### Target density for AlP (zinc blende), varying the share of Al replaced by B

For AlP (zinc blende), the share of Al replaced by B is varied until the density is 2.717 g/cm³ within 0.030 g/cm³. Each run is a PBE calculation in GPAW 26.7.0. We can run at 0, 25, 50, 75 and 100 %, nothing in between.

Starting at 100 %: 2.947 g/cm³. First run at an end of the range: too high. Remaining settings all lie on one side, and 50 % is next, with 2.578 g/cm³. Following a straight line through the last two runs, about 69 % should hit the target. At 75 %, the nearest setting available, the result is 2.723 g/cm³. 75 % meets the target with 2.723 g/cm³, after three runs.